At which share of Pt replaced by Cu would the density of Pt (fcc) come to 15.37 g/cm³, within 0.60 g/cm³? This was determined by PBE calculations in VASP 6.6.1. Calculations could be carried out only at 0, 25, 50, 75 and 100 %.

The search began at 0 %, which gave 20.75 g/cm³.

A value that was too high came from the first run, which had used the setting at the end of the range. The search therefore continued with 50 % on the only side left, and this run gave 15.46 g/cm³. With 15.46 g/cm³ at 50 %, the target was met. In total, two runs were made.